I looked for the share of Cd replaced by Hg at which MgZnCd2S4 (P3m1) has a lattice parameter c of 13.295 Å, allowing 0.003 Å either way, using PET-MAD-S 1.6 in UPET 0.3.1. Please keep in mind that the runs are restricted to 0, 33.3, 50, 83.3 and 100 %.

The calculation at 100 %, the first of the series, gave 13.305 Å. With the extreme setting of the first run giving too high a result, every remaining candidate lay on a single side of it. Of these, 50 % was tried next, and the calculation returned 13.268 Å. A linear estimate based on the last two runs gives about 86 %, so I took the nearest available setting, 83.3 %. It gave 13.297 Å. As this is within the tolerance, no further runs were needed. The search took three runs in total.

Below is a table of all the runs mentioned, kept in their original order.

```
share replaced (%),c (Å)
100,13.305
50,13.268
83.3,13.297
```